For LaFeSb2O6 (R3), the aim is to locate the pressure at which the lattice parameter a equals 5.8554 Å within 0.0060 Å. The runs below were done with PBEsol in VASP 6.6.1. Calculations for this entry are available only at 0, 2.5, 5 and 7.5 GPa.

Starting at 7.5 GPa, the calculation gives 5.8375 Å. The value so far is too low, and since pressure usually shortens the lattice parameters, the next setting to try is 2.5 GPa, which gives 5.9058 Å. As the target sits between the results at 2.5 GPa and 7.5 GPa, the next calculation uses 5 GPa from within that range, with the result 5.8678 Å. This search does not end in a match. The results for the neighbouring settings 5 GPa and 7.5 GPa lie on either side of the target of 5.8554 Å, each outside the tolerance. The nearer is 5 GPa at 5.8678 Å. By linear interpolation, the target corresponds to about 6.0 GPa.